### The electron affinity as a search criterion across films with (11-20) faces that contain phosphorus

Target: an electron affinity of 3.422 eV, within 0.050 eV. Candidates: 8 films with (11-20) faces that contain phosphorus. Method: PBE+D3 in SIESTA 5.4.2, one candidate per run. Before these calculations, all structures had been relaxed with PBE. For each candidate, the band gap is known from earlier calculations. The values are as follows.

```
candidate         crystal structure    film  band gap (eV)
AlIn4As4P(11-20)                R3m   4.3 Å          1.818
Ga5As3P2(11-20)                 R3m   6.0 Å          0.431
Al5As4P(11-20)                  R3m   4.0 Å          2.063
Al2AsP(11-20)                   R3m  11.9 Å          1.119
Al3As2P(11-20)                 P3m1   8.0 Å          1.238
InBSbP(11-20)                  P3m1   3.9 Å          0.951
GaInAsP(11-20)                 P3m1   4.1 Å          1.928
AlInP2(11-20)                   R3m   6.1 Å          0.622
```

The choice follows a trend from earlier results for films with (11-20) faces that contain phosphorus: where the band gap is larger, the electron affinity is mostly smaller.

1. The first candidate is InBSbP(11-20). Its electron affinity comes out at 4.043 eV.
2. Since the value is too high, we try GaInAsP(11-20). Its band gap of 1.928 eV is larger. The result is 3.462 eV.

This crystal matches the target of 3.422 eV. No further candidates are needed.